Here we search 9 crystals that contain aluminium for a band gap of 2.0 eV, allowing 0.1 eV either way. Every calculation is a PBE run in Quantum ESPRESSO 7.5, made for one candidate before moving on. The table below gives the mean nearest-neighbour distance of each candidate, taken from earlier calculations.

| candidate | mean nearest-neighbour distance (Å) |
|---|---|
| Al2Ga2InP5 (Cm) | 2.40 |
| AlInO3 (P6_3/mmc) | 1.96 |
| AlGa2P2N (P3m1) | 2.17 |
| Al2RhRu (Heusler) | 2.60 |
| Al2InN3 (I4/mmm) | 2.03 |
| Al4GaN5 (R3m) | 1.91 |
| SrTiAl2O6 (P4/mmm) | 1.98 |
| AlIn2SbAs2 (Imm2) | 2.63 |
| Al3Pt2 (P-3m1) | 2.53 |

We are guided by earlier results for crystals that contain aluminium: within this group, a larger mean nearest-neighbour distance mostly goes with a smaller band gap.

Starting with Al2RhRu, the calculation gives 0.0 eV.

To bring the value up, we move to Al2InN3, whose mean nearest-neighbour distance of 2.03 Å is smaller. Its result is 2.0 eV.

So this is the crystal we were seeking, and no further candidates need be examined.